**Formation energy across crystals of space group Cc: finding a match to the target**

The question is which of 15 crystals of space group Cc has a formation energy of -0.91 eV/atom, within 0.06 eV/atom. The formation energy is calculated for one candidate at a time with PBEsol in VASP 6.6.1. Here are the values of volume per atom for the candidates, all from earlier calculations:

| candidate | volume per atom (Å³) |
|---|---|
| TaNbSb2 | 20.68 |
| Ag2PbTe3 | 33.36 |
| Nb2AsP | 16.32 |
| LiSbSeS | 21.35 |
| TaCu3As2I2 | 23.80 |
| NbCuSO2 | 13.16 |
| MgZn2O3 | 11.85 |
| Ga3As2P | 21.76 |
| Nb3AsP2 | 16.06 |
| Cd3TeSeS | 28.84 |
| Sc2Al2GaSb5 | 31.16 |
| RuWN2 | 10.36 |
| BaBrClO6 | 17.65 |
| Ga3InAs4 | 23.99 |
| Cd2PbS3 | 27.16 |

Earlier results for crystals of space group Cc show that those with a larger volume per atom mostly have a higher formation energy, which helps guide the choice of the next candidate.

Starting with NbCuSO2, the calculation gives -1.54 eV/atom. The result is too low, so a crystal whose volume per atom is larger comes next. That is LiSbSeS (21.35 Å³), which gives -0.69 eV/atom. A straight line through the last two results puts the target at a volume per atom of about 19.23 Å³. Of the remaining candidates, TaNbSb2 comes closest at 20.68 Å³, and it gives -0.11 eV/atom. For TaNbSb2 the value went the wrong way despite the rule of thumb, which shows that the volume per atom alone does not decide the outcome. Even so, the search goes on. Being too high, this calls for a candidate with a volume per atom that is smaller. Nb3AsP2, at 16.06 Å³, gives -0.98 eV/atom. Drawing a straight line through the two most recent results suggests a volume per atom near 16.43 Å³, so the next candidate is Nb2AsP, with 16.32 Å³, which yields -0.92 eV/atom. This is the crystal we were looking for, so the search stops here.